Which thickness of a film with (11-20) faces gives the target electron affinity for Zn4SeS3 (P3m1)

I wanted to find the thickness of a film with (11-20) faces at which Zn4SeS3 (P3m1) had an electron affinity of 3.77 eV, to within 0.02 eV, and ran LDA calculations in VASP to find it. I was limited to runs at 3.8, 5.7, 7.6 and 9.5 Å, so no intermediate settings were tried.

The starting point was 7.6 Å, and the run there gave 3.70 eV. The result fell short of the target, and I did not yet know which way to go, so I ran 3.8 Å next to find out. It gave 3.37 eV.

That moved away from the target, so I went to the other side, to 9.5 Å, which gave 3.76 eV. Since that was close enough to 3.77 eV, no further runs were needed.